Calculations with LDA in CP2K were made, one candidate at a time, to find which of 13 crystals of space group P4/nmm reached a density of 5.119 g/cm³, within 0.100 g/cm³.

The table below gives the mean atomic mass of every candidate, which was known beforehand.

| candidate | mean atomic mass (u) |
|---|---|
| LaZnSb2 | 112 |
| GeSO | 40 |
| SnPbTe2 | 145 |
| FeAgAs | 80 |
| As2Te | 92 |
| Pb2SeS | 131 |
| LaCuAs2 | 88 |
| CaMnSn | 71 |
| TiAl | 37 |
| InP | 73 |
| MoSO | 48 |
| LaSF | 63 |
| ZrCuSiAs | 64 |

Previous results for crystals of space group P4/nmm indicated that the mean atomic mass and the density mostly rose together, with a higher mean atomic mass usually meaning a higher density. This informed the selection.

The search began with LaCuAs2, which gave 7.369 g/cm³. As the result lay above the target, TiAl was taken next for its lower mean atomic mass of 37 u, and it gave 3.996 g/cm³. A straight line through the last two results gave about 54 u for the mean atomic mass at the target. The candidate left closest to this was MoSO, at 48 u, and it gave 6.057 g/cm³. The last two results, joined by a straight line, pointed to a mean atomic mass of about 43 u. The nearest remaining candidate, GeSO with 40 u, gave 5.136 g/cm³. The search therefore ended with this crystal, which came within the tolerance of the target.